# Finding a crystal with a specified volume per atom among crystals that contain nickel

The search is for a crystal among 14 crystals that contain nickel whose volume per atom is 21.67 Å³ within 0.20 Å³. Calculations with LDA in SIESTA 5.4.2 are done for one candidate at a time.

The following table lists the mean atomic mass of the candidates, which is known beforehand.

| candidate | structure | mean atomic mass (u) |
|---|---|---|
| Ni3Pb2S2 | R-3m | 94 |
| ScZrNi3Ru3 | P-4m2 | 77 |
| NiGe2 | Cmce | 68 |
| Ni5Pd3Si8 | Cm | 52 |
| NiTe2 | CdI2 type | 105 |
| AlNiCu | half-Heusler | 50 |
| Ni3RuSi3Ge | Pm | 54 |
| NiO2 | rutile | 30 |
| NiAgAsCl | R3m | 69 |
| NiPd3 | Cu3Au type | 94 |
| Co5Ni2Si2Ge2 | P3m1 | 56 |
| TiAlNi2 | Heusler | 48 |
| Mn2FeNi | P4/mmm | 56 |
| Ni3IrSi8 | P4/mmm | 49 |

Since earlier results for crystals that contain nickel show that a larger volume per atom is mostly found together with a higher mean atomic mass, the candidates were chosen accordingly.

A first calculation for NiPd3 yields 13.23 Å³.

The value is too low. A candidate with a higher mean atomic mass, NiTe2 at 105 u, was calculated next and yields 21.79 Å³.

This crystal is thus the one that was sought, found after two runs.